Selection from crystals that contain germanium by band gap

The band gap is to be calculated, candidate by candidate, for 10 crystals that contain germanium until one matches 0.5 eV within 0.1 eV. All runs use LDA in FLEUR. The crystal structures were relaxed beforehand with PBE. Each candidate's mean atomic mass, known in advance, is given in the table.

```
candidate,mean atomic mass (u)
MgGeSn2O6 (R3),43
Ni4Pt4Si7Ge (Pm),80
TaInGe2O6 (P4/mmm),54
Mg2Ge (antifluorite),40
Si7Ge (P-4m2),34
Si4Ge3C (P-43m),43
SrAlGe (P-6m2),62
PdPtSiGe (P2_1),101
SiGe (I-4m2),50
Si2Ge3Sn (I-4m2),65
```

Earlier results for crystals that contain germanium show that a higher mean atomic mass mostly goes with a smaller band gap, which guides the choice of candidates.

We start with Si2Ge3Sn, which gives 0.0 eV. Since the value lies below the target, we choose SiGe, a crystal with a lower mean atomic mass (50 u). It returns 0.4 eV. This is the crystal sought, and the search ends after two runs.